### Finding the biaxial strain in the (010) plane at which MgZn2O3 (Cm) reaches a target mean nearest-neighbour distance

The question addressed here is the biaxial strain in the (010) plane needed for the mean nearest-neighbour distance of MgZn2O3 (Cm) to reach 1.9886 Å within 0.0010 Å. It is answered by MACE-MPA-0+D3(BJ) calculations run in MACE 0.3.16. Calculations are available only at -1, 0, +1 and +2 %.

The initial run is made at +1 % and gives 1.9844 Å.

It is known that stretching a crystal usually moves its atoms apart. Given a result that is too low, the search continued with +2 %, which gave 1.9911 Å. Between +1 % and +2 % no further setting is available, and neither of their results lies within the tolerance of the target value. The target, 1.9886 Å, would be reached at about +1.6 % on a straight line between them. The closest result is that of +2 %, 1.9911 Å.